A crystal with a chosen elastic constant C11 among crystals of space group P-3m1 that contain copper

Here is how I searched the 9 crystals of space group P-3m1 that contain copper for one with an elastic constant C11 of 232 GPa, to within 5 GPa. Each elastic constant C11 was calculated separately with EAM in LAMMPS.

From earlier calculations, the volume per atom of each candidate is already known, as the table below shows.

```json
[
  {"candidate": "Co3Cu2", "volume per atom (Å³)": 12.90},
  {"candidate": "Cu9Au2Pt", "volume per atom (Å³)": 12.62},
  {"candidate": "Ta3Cu2", "volume per atom (Å³)": 16.24},
  {"candidate": "CoCu5", "volume per atom (Å³)": 11.71},
  {"candidate": "Co2NiCu3", "volume per atom (Å³)": 11.44},
  {"candidate": "CoCuPd", "volume per atom (Å³)": 12.84},
  {"candidate": "Al2CuPt", "volume per atom (Å³)": 16.70},
  {"candidate": "Fe8Ni3Cu", "volume per atom (Å³)": 11.53},
  {"candidate": "NiCu2Ag", "volume per atom (Å³)": 13.36}
]
```

For crystals of space group P-3m1 that contain copper, earlier results show the volume per atom and elastic constant C11 mostly move in opposite directions: where the volume per atom is larger, the elastic constant C11 is mostly lower. That guided the choice.

For Ta3Cu2, the first one I calculated, the result was 125 GPa. That is too low, so next I took a crystal with a smaller volume per atom: Co3Cu2, whose volume per atom is 12.90 Å³. It gave 116 GPa. Against expectation, the value for Co3Cu2 drifted away from the target, a sign that the volume per atom is not all that matters. I went on searching. To bring the value up, the next candidate needed a smaller volume per atom, so I took Co2NiCu3 (11.44 Å³), which gave 258 GPa. The last two results, joined by a straight line, point to a volume per atom of about 11.71 Å³. Among the remaining crystals CoCu5 is closest, with 11.71 Å³, and it gave 231 GPa. That makes this crystal the one being looked for, and the search stops here.